**Adjusting biaxial strain in the (001) plane to obtain a given minimum direct gap for Al2GaN3 (I-4m2)**

At which biaxial strain in the (001) plane does the minimum direct gap of Al2GaN3 (I-4m2) reach 3.639 eV, within 0.007 eV? Calculations with LDA in SIESTA are used to answer this. Calculations are available at -3, -2, -1 and 0 % and at no other settings.

Starting at 0 % gives a value of 3.588 eV.

The first run was placed at one end of the range of settings, and its result came out too low. Only settings on one side are left to try, so the search moves to −2 %, which gives 3.679 eV.

The linear estimate from the last two runs is about −1.1 %, and the nearest available setting, −1 %, yields 3.635 eV.

This lies within the tolerance of the target, and the search ends after three runs.